This search looks for the pressure that gives Sn3As4 (P-43m) a lattice parameter a of 5.6663 Å ± 0.0060 Å. The runs are made with PBEsol in VASP 6.6.1. The available settings are limited to 0, 1, 2 and 3 GPa.

A first calculation at 0 GPa yields 5.7486 Å.

So far the value is too high. It is known that pressure usually shortens the lattice parameters. This points to 2 GPa as the next setting. The result is 5.6665 Å.

This matches the target of 5.6663 Å within the tolerance. The search stops here.